Goal for Te (P3_221): find the strain along [0001] under uniaxial stress at which its volume per atom reaches 36.213 Å³, within 0.010 Å³. We calculate this with PET-MAD-S 1.6 in UPET 0.3.1. The available settings are limited to 0, +1.2, +2.4 and +3.6 %, and the answer must be sought among these.

At 0 % the first run comes out at 36.432 Å³. Since the first run already used an extreme setting and its value was too high, the search can only move one way. +1.2 % is next and gives 36.399 Å³. Still not there, though the direction is right. At +2.4 % we get 36.336 Å³. The last step went the right way but not far enough, so we went on to +3.6 %. It gives 36.217 Å³. That matches 36.213 Å³ within the tolerance. Search finished.